The question is at which strain along [100] under uniaxial stress the band gap of ScAlIn2N4 (Cm) reaches 1.288 eV, within 0.007 eV. We answer it with AM05 calculations in VASP 6.6.1. Runs exist for -2, -1, 0, +1 and +2 %. Those are the only settings we can pick from.

So first we try +1 %. That gives 1.323 eV. That's over the target, and a single run doesn't show the direction. So we try +2 %, and that gives 1.286 eV.

That meets the target of 1.288 eV within the tolerance. The search took two runs in total. If we interpolate between the runs, exactly 1.288 eV would come at about +1.95 %.